To determine at which biaxial strain in the (001) plane the strain normal to the plane of TaIrSi2 (Pmn2_1) comes to 1.56 % (within 0.30 %), we performed a series of PET-OMat-S calculations with UPET 0.3.1. Runs can be carried out only at -3, -1.5, +1.5 and +3 %, with no intermediate settings.

We began at -3 %, which yields 3.32 %.

It is known that a crystal that is stretched in a plane usually gets thinner across it. As the value reached so far is too high, the search moves to the side this points to, where -1.5 % gives 1.47 %.

Since this is within the tolerance, the search is complete after two runs.